Our aim was to find a candidate among 14 crystals of space group P4/mmm that contain oxygen with a Young's modulus within 6.00 GPa of 165.27 GPa. The calculations were done one crystal at a time in MACE 0.3.16 with MACE-MPA-0. We start from the formation energies of the candidates, which were calculated before:

| candidate | formation energy (eV/atom) |
|---|---|
| Sr3Nb2SnO9 | -2.715 |
| KYHf2O6 | -3.334 |
| Sr2HfTiO6 | -3.395 |
| Ca2SnPbO6 | -1.911 |
| Ba2ZrTiO6 | -3.289 |
| KLaNb2O6 | -2.819 |
| NaLiIn2O2 | -1.112 |
| La2ScAlO6 | -3.456 |
| ZnCdO2 | -1.195 |
| SrCdO2 | -1.981 |
| Ba2Zr3PbO9 | -3.100 |
| BaHf2PbO6 | -3.115 |
| LiInO | -1.229 |
| HfTiGe2O6 | -2.187 |

Earlier results for crystals of space group P4/mmm that contain oxygen show that those with a higher formation energy mostly have a lower Young's modulus. We used this to guide which candidate to try.

The first candidate is Sr3Nb2SnO9, and its Young's modulus comes out as 190.67 GPa. This is too high, so next we tried a crystal with a higher formation energy: SrCdO2, whose formation energy is -1.981 eV/atom. It gives 143.50 GPa. A straight line through the last two results puts the target at a formation energy of about -2.320 eV/atom. Of the candidates left, HfTiGe2O6 comes nearest (-2.187 eV/atom), and it gives 161.58 GPa. That is close enough, so this is the one.